Among 12 crystals of space group C2/m that contain oxygen, we look for a band gap of 3.91 eV, allowing a tolerance of 0.20 eV. The band gap is computed with HSE06@PBE in GPAW, one candidate at a time. The geometries were taken from a preceding relaxation with PBE. For all candidates, the mean atomic mass is known in advance, as given in the following table.

| candidate | mean atomic mass (u) |
|---|---|
| Ba2LaNbO6 | 60 |
| SnPbO3 | 75 |
| Mg5ZnO6 | 24 |
| CdSiO3 | 38 |
| KZr2BiO6 | 53 |
| LaLuO3 | 72 |
| Li5NbO5 | 19 |
| ZnGa4CdO8 | 42 |
| MoPb2O5 | 74 |
| Y2Si2O7 | 31 |
| Mg4HfSiO8 | 31 |
| YAl3O6 | 27 |

Earlier results for crystals of space group C2/m that contain oxygen show that those with a higher mean atomic mass mostly have a smaller band gap. This tendency guides the choice among the candidates.

The first candidate is ZnGa4CdO8, with a band gap of 2.33 eV.

The result lies below the target. Moving to a lower mean atomic mass, we calculate Li5NbO5 (mean atomic mass 19 u) and find 5.04 eV.

With the result above the target, we continue with CdSiO3, whose mean atomic mass is higher at 38 u. It gives 3.78 eV.

CdSiO3 meets the target with 3.78 eV, after three runs.